# The biaxial strain in the (001) plane at which KNbO3 (cubic perovskite) reaches the target minimum direct gap

At which biaxial strain in the (001) plane does the minimum direct gap of KNbO3 (cubic perovskite) reach 2.153 eV, within 0.005 eV? Calculations with PBEsol in ABINIT are used to find out. Only the settings 0, +0.75, +1.5 and +2.25 % can be computed.

At 0 %, the starting point, the result is 2.184 eV.

A value too high at the extreme setting leaves settings on one side only. Of these, +1.5 % comes next. Its result is 2.122 eV.

The last two runs, joined by a straight line, meet the target near +0.75 %. Of the available settings, +0.75 % is closest. It gives 2.154 eV.

This is within the tolerance, and the search ends.